The target is a Debye temperature of 150.50 K for K2Te (antifluorite), with a tolerance of 1.00 K, and the setting to be varied is the share of Te replaced by Se. The calculations are done with PET-OMAD-S in UPET. For this question, the available settings are 0, 25, 50, 75 and 100 %. Runs at any setting in between cannot be made.

As a starting point, a run at 75 % yields 178.22 K. With the value above the target and only one run available, it is not clear in which direction to proceed, so the setting is tried at 25 % as well. This gives 161.95 K. Since the target has not yet been reached but the direction is correct, the next calculation goes further, to 0 %, and gives 150.80 K. The value now agrees with the target of 150.50 K within the tolerance, and the search is complete after three runs.